## Finding the pressure that gives Zr2Hf2CN3 (P3m1) its wanted lattice parameter c

Which pressure gives Zr2Hf2CN3 (P3m1) a lattice parameter c of 10.97 Å, within 0.01 Å, is the question here, and calculations with r2SCAN in VASP 6.6.1 settle it. We restrict the runs to 0, 1.5, 3 and 4.5 GPa, and no intermediate settings are computed.

A first run at 4.5 GPa returns 10.92 Å. The search now has a value that is too low. Because pressure usually shortens the lattice parameters, it turns to 1.5 GPa, and this run produces 10.95 Å. A linear estimate places the target at about -0.5 GPa. Taking the nearest available setting, 0 GPa, we obtain 10.98 Å. This is within the tolerance of the target value, so the search ends.